The target is a band gap of 2.45 eV for MgZnO2 (R-3m), with a tolerance of 0.01 eV. The setting varied is biaxial strain in the (0001) plane, and each point is calculated with revPBE in GPAW. Only -2.4, -1.6, -0.8 and 0 % can be used as settings for the runs.

The search begins at 0 %, with a result of 2.35 eV. At the end of the range, the first run fell short of the target. That leaves the settings on one side only. With -0.8 %, the result is 2.41 eV. A straight line through the last two runs reaches the target at about -1.33 %. The nearest available setting is -1.6 %, which gives 2.45 eV. This is within the tolerance, so the search ends after three runs.